Selecting among crystals of space group Amm2 by formation energy

The aim is a crystal among 11 crystals of space group Amm2 whose formation energy is -0.310 eV/atom, within 0.050 eV/atom. The formation energy is obtained with r2SCAN in VASP for one candidate after another. Below is the mean nearest-neighbour distance of each candidate, taken from earlier calculations.

| candidate | mean nearest-neighbour distance (Å) |
|---|---|
| GeSn4C3 | 2.261 |
| Na3Ta2NbB2O12 | 1.819 |
| Nb6Si2CN3 | 2.273 |
| ZnCdCu4Ge2Se8 | 2.418 |
| Al3GaSb4 | 2.670 |
| Sc3Al2BN6 | 1.850 |
| Ni2Pd3PtSi3 | 2.393 |
| In4AsP3 | 2.567 |
| TaNb2WP4 | 2.496 |
| In4SbP3 | 2.593 |
| Sc3Al2GaN6 | 1.974 |

Earlier results for crystals of space group Amm2 show that those with a larger mean nearest-neighbour distance mostly have a higher formation energy. This trend guided the choice of candidates. First, TaNb2WP4 is calculated: -0.917 eV/atom. The result falls short of the target. Al3GaSb4, whose mean nearest-neighbour distance is larger at 2.670 Å, follows and gives -0.248 eV/atom. A linear estimate from the last two results gives a mean nearest-neighbour distance of about 2.654 Å. Of the remaining candidates, In4SbP3 (2.593 Å) is closest. It yields -0.288 eV/atom. The crystal matches the target of -0.310 eV/atom. The search ends after three runs.